This section determines the biaxial strain in the (0001) plane at which MgZnO2 (P-6m2) attains a band gap of 1.40 eV, with a tolerance of 0.01 eV. All runs use PBEsol in Quantum ESPRESSO 7.5. The settings open to calculation are -3, -2, -1 and 0 %.

We begin at 0 %. The result is 1.21 eV. The opening run sat at one end of the range of settings. Its value is too low. This leaves only the settings on one side. The search continues with −2 %, which yields 1.40 eV. This value is close enough to the target of 1.40 eV. No further run is needed.